For Hf4Ti3IrSi8 (Pm), the share of Ti replaced by Zr yielding a volume per atom of 16.7 Å³ to within 0.1 Å³ is sought. r2SCAN calculations with the unnamed code are used for this purpose. The accessible settings were limited to 0, 33.3, 66.7 and 100 %, and no intermediate values were considered.

The first run, at 33.3 %, gives 16.0 Å³.
Being too low, this value is followed by a second run at 66.7 %, which is needed to determine the direction of change and gives 16.4 Å³.
Linear estimation based on the last two runs gives a setting of about 92 %. The run at 100 %, the closest available, results in 16.7 Å³.
This result is within the tolerance, so the search was concluded.